The question was which of 10 crystals of space group Immm had a formation energy of -1.08 eV/atom, within 0.06 eV/atom. The formation energy was calculated with PBEsol in GPAW, one candidate at a time. For every candidate, the mean atomic mass had been known beforehand. The values are given below.

```
candidate   mean atomic mass (u)
Hf2Nb3CN4                   70.4
CsO                         74.5
TaNb2Al9                    50.8
Mg2CdO3                     34.8
MgZn2Se3                    65.3
Ba2Sn3                     126.2
Sn3TeSe2                   106.9
NaLi5CdBr8                  54.0
ZrTi4N5                     35.3
TiNbSi2                     49.2
```

Earlier results for crystals of space group Immm had shown that those with a higher mean atomic mass mostly had a higher formation energy, and this guided the choice.

A first calculation, for NaLi5CdBr8, gave a formation energy of -1.54 eV/atom. Since the result was too low, the search moved to CsO, a crystal with a higher mean atomic mass of 74.5 u. Its value was -1.10 eV/atom. The crystal examined last was accordingly the one being looked for.